Here is our question. Which of 13 crystals that contain gold has a density of states near the Fermi level of 0.344 states/eV per atom, within 0.020 states/eV per atom? We calculate the density of states near the Fermi level for one candidate at a time, using LDA in PySCF. Before these calculations, the structures were relaxed. The method used for that step was PBEsol. Each candidate has a known mean atomic mass. The following table lists them.

| candidate | structure | mean atomic mass (u) |
|---|---|---|
| AuS | wurtzite | 114.5 |
| InAu3 | P-6m2 | 176.4 |
| InAu4Sn | R3 | 170.2 |
| EuAuSb | P6_3/mmc | 156.9 |
| Mn3Zn2Au | P-3m1 | 82.1 |
| AgAuPdSn | P3m1 | 132.5 |
| AuPdSn2 | P-3m1 | 135.2 |
| Ag3Au | P6_3/mmc | 130.1 |
| Zn2Cr3Au | P-3m1 | 80.6 |
| InAu3 | Cu3Au type | 176.4 |
| InAu3 | P-3m1 | 176.4 |
| Zn2Fe3Au | P-3m1 | 82.5 |
| Hf2Au | I4/mmm | 184.7 |

The mean atomic mass is a good guide here. For crystals that contain gold, earlier results show that a higher mean atomic mass mostly means a lower density of states near the Fermi level. We choose candidates with this in mind. We start with InAu3 (Cu3Au type). The calculation gives 0.305 states/eV per atom. This result is too low. So we pick a crystal with a lower mean atomic mass. We choose InAu4Sn, whose mean atomic mass is 170.2 u. It gives 0.289 states/eV per atom. The result for InAu4Sn is a surprise. It lies further from the target, although the mean atomic mass suggested otherwise. The mean atomic mass is not the only factor. The search continues. Being too low, the result points towards a lower mean atomic mass, so EuAuSb is tried next. Its mean atomic mass is 156.9 u, and it yields 0.099 states/eV per atom. This step did not help. The result for EuAuSb went the wrong way. The mean atomic mass is only a rough guide. So we keep searching. Since the value was below the target, AuS was tried next, with a lower mean atomic mass of 114.5 u. The result was 0.689 states/eV per atom. A straight line through the last two results puts the target at a mean atomic mass of about 139.3 u. Of the remaining candidates, AuPdSn2 comes nearest (135.2 u), and it gives 0.337 states/eV per atom. This crystal fits. The search is over.